Mean nearest-neighbour distance of Na4BrCl3 (Pm-3m) as a function of biaxial strain in the (001) plane

Calculations with GPAW at the PBEsol level are used to find the biaxial strain in the (001) plane at which Na4BrCl3 (Pm-3m) has a mean nearest-neighbour distance of 2.8241 Å ± 0.0020 Å. No runs are provided outside the set 0, +1.5, +3 and +4.5 %.

Starting value: 2.8414 Å at 0 %.

+3 % is run second. The first run used an extreme setting and gave too high a value, which leaves only settings on one side. The value for +3 % is 2.8082 Å.

A straight line through the last two runs reaches the target at about +1.6 %. The nearest available setting is +1.5 %, which gives 2.8243 Å.

This is within the tolerance, and the search ends.

The runs described above are listed below in the order in which they were made.

| strain (%) | mean nearest-neighbour distance (Å) |
|---|---|
| 0 | 2.8414 |
| 3 | 2.8082 |
| 1.5 | 2.8243 |